Which biaxial strain in the (001) plane gives MnCoNi6 (P4/mmm) an in-plane stress of -5.425 GPa, within 0.500 GPa? Calculations with PBEsol in Quantum ESPRESSO will tell us. The runs available to us cover -1.6, -0.8, +0.8 and +1.6 %, and nothing in between.

First we try +1.6 %, which gives 4.277 GPa. So far the result is too high. We know that more stretching needs more tensile stress. That points us to +0.8 %, which comes out at 2.253 GPa. Put a straight line through the last two results and it crosses the target around -2.23 %. The closest setting on offer is -1.6 %, which gives -5.136 GPa. Close enough to -5.425 GPa, and the search ends after three runs.

Putting it all together, this table has each run in sequence, first to last.

```
strain (%)  in-plane stress (GPa)
1.6                         4.277
0.8                         2.253
-1.6                       -5.136
```